The biaxial strain in the (100) plane is adjusted until the band gap of Si3GeO8 (C2/m) lies within 0.030 eV of 3.475 eV. Each run uses PBEsol as implemented in VASP. Only the settings -1, 0, +1 and +2 % are accessible in the calculations.

The initial setting is −1 %. It gives 4.051 eV. The first run was made at an extreme setting. Its result was too high. This left only the settings on one side as candidates. The next choice was 0 %, which gave 3.849 eV. A linear estimate puts the target at roughly +1.9 %. The nearest setting, +2 %, gives 3.478 eV. The target was 3.475 eV, and this result lies within the tolerance. The search therefore ends.